We searched for the pressure that brought the lattice parameter c of Sr2TiSnO6 (P4/mmm) to 3.9077 Å, within 0.0050 Å, using LDA calculations in VASP. Runs were limited to 0, 4, 8 and 16 GPa, and the answer was sought among these settings only.

A first run was made at 0 GPa. It gave 3.9576 Å. The value at that point was too high. Since pressure usually shortens the lattice parameters, the next run used 8 GPa, which gave 3.9048 Å. The value fell within the tolerance around the target of 3.9077 Å, which ended the search. By interpolating between the runs, we estimated that exactly 3.9077 Å lay at about 7.56 GPa.